For Sn2CO2 (single layer), the question is which biaxial strain in its plane gives a minimum direct gap of 0.944 eV within 0.010 eV. Each run is a PBEsol calculation in VASP. The entries for this crystal cover 0, +1.5, +3 and +6 % and no other settings.

A first calculation at 0 % yields 0.985 eV. Because the first run, at the end of the range, gave too high a value, all remaining candidates lie on one side. The next is +3 %, with a result of 0.892 eV. The last two results, joined by a straight line, point to about +1.3 %. At +1.5 %, the nearest setting, the result is 0.945 eV. The result lies within the tolerance, and the search stops here.